I now ask what strain along [010] under uniaxial stress brings the density of Zr3GeO8 (Immm) to 5.543 g/cm³, allowing a tolerance of 0.008 g/cm³. To find out, I carried out a series of PET-MAD-S 1.6 calculations in UPET. The available data are limited to the settings -2, -1, 0, +1 and +2 %.

The run at -2 %, with which I began, gives 5.583 g/cm³. The search has so far produced a value that is too high. As stretching a crystal usually lowers its density, the setting to try next is 0 %. Its result is 5.499 g/cm³. A straight line through the last two runs reaches the target at about -1.0 %. The nearest available setting is -1 %, and there I obtain 5.541 g/cm³. That is close enough to 5.543 g/cm³, and the search is complete.